## Finding the pressure that gives Al3NiW (I4mm) a specified mean nearest-neighbour distance

The task is to find the pressure at which the mean nearest-neighbour distance of Al3NiW (I4mm) reaches 2.5752 Å, within 0.0030 Å. This is answered by calculations with PBE in Quantum ESPRESSO. Runs are possible at 0, 2.5, 5, 7.5 and 10 GPa, and at no intermediate or other setting.

The initial calculation at 10 GPa yields 2.5502 Å.
The current value is too low. It is known that pressure usually brings the atoms closer together, so the search continues with 7.5 GPa, which yields 2.5616 Å.
Drawing a straight line through the last two points puts the target near 4.5 GPa. The next run is therefore made at 5 GPa, the nearest available setting, and gives 2.5738 Å.
This is within the tolerance, and the search ends here.